We look for the pressure at which the density of In3Ni2 (P-3m1) reaches 9.06 g/cm³, within 0.03 g/cm³, using PBEsol in VASP. Runs can only be done at 0, 3, 6 and 9 GPa.

We start at 9 GPa and obtain 9.48 g/cm³. So far the result is too high. Given that pressure raises the density, 6 GPa is the natural next step, and it gives 9.28 g/cm³. The linear estimate from the last two runs is about 2.7 GPa. At 3 GPa, the nearest setting available, the result is 9.08 g/cm³. Since this falls within the tolerance, no further run is needed.